### Looking through crystals with the wurtzite structure for a given minimum optical phonon frequency

So here's the problem: of 11 crystals with the wurtzite structure, which one has a minimum optical phonon frequency of 101.49 cm⁻¹, to within 7.00 cm⁻¹? We'll compute the minimum optical phonon frequency one candidate at a time, with PET-OMat-S in UPET 0.3.1. From earlier calculations, we already know the bulk modulus of each candidate:

| candidate | bulk modulus (GPa) |
|---|---|
| GaP | 76.9 |
| GaSb | 43.5 |
| CdS | 53.0 |
| AlP | 83.1 |
| AlN | 189.3 |
| MgS | 55.0 |
| InP | 57.5 |
| MgO | 110.8 |
| BP | 156.8 |
| SnC | 120.1 |
| GaN | 171.4 |

So for crystals with the wurtzite structure, the earlier results suggest a rule: when the bulk modulus is higher, the minimum optical phonon frequency is mostly higher too. We use that to pick candidates.

1. Let's begin with GaP. Its minimum optical phonon frequency is 69.93 cm⁻¹.
2. Since that's too low, we look for a higher bulk modulus. For MgO the bulk modulus is 110.8 GPa, and the result is 185.23 cm⁻¹.
3. If we draw a straight line through the last two points, the target sits at a bulk modulus near 86.2 GPa. The closest remaining candidate is AlP, at 83.1 GPa, which gives 102.92 cm⁻¹.

That meets the target: AlP gives 102.92 cm⁻¹, after three runs in total.